This search targets a density of 4.987 g/cm³, within 0.010 g/cm³, for GaInSeS (P-6m2). The variable is the biaxial strain in the (0001) plane, and PBE+D3(BJ) calculations in VASP 6.6.1 supply each value. Runs are available at -2, -1, 0, +1 and +2 % and at no other settings.

At 0 %, the first calculation yields 4.890 g/cm³. The search now has a value that is too low. Because stretching a crystal usually lowers its density, it turns to -1 %, and this run produces 4.958 g/cm³. We continue in the same direction to -2 %, since the last step did not go far enough. It gives 5.028 g/cm³. The target of 4.987 g/cm³ falls between the results for -2 % and -1 %, and no setting lies between these two. Neither result is within the tolerance. The best available choice is -1 %, with 4.958 g/cm³, while a straight line between the two results reaches the target at about -1.4 %.

The following table collects each run in turn, from first to last.

```
strain (%)  density (g/cm³)
0                     4.890
-1                    4.958
-2                    5.028
```